Finding the biaxial strain in the (0001) plane that gives TaSnS2 (P6_3/mmc) a target density

You vary the biaxial strain in the (0001) plane for TaSnS2 (P6_3/mmc) until its density comes to 7.09 g/cm³ within 0.02 g/cm³. The calculations run in VASP with r2SCAN. You can run the calculation only at -1, 0, +1 and +2 %.

The first run, at 0 %, gives 7.20 g/cm³.

The current value is too high. From physics we know that stretching a crystal usually lowers its density, so +2 % is the sensible next choice. It yields 6.96 g/cm³.

Drawing a straight line through the last two results puts the target near +0.9 %. The run at +1 %, the nearest setting, gives 7.08 g/cm³.

That meets the target within the tolerance. The search ends here, after three runs.

For reference, the table below repeats each run from this section in the order in which it was performed.

| strain (%) | density (g/cm³) |
|---|---|
| 0 | 7.20 |
| 2 | 6.96 |
| 1 | 7.08 |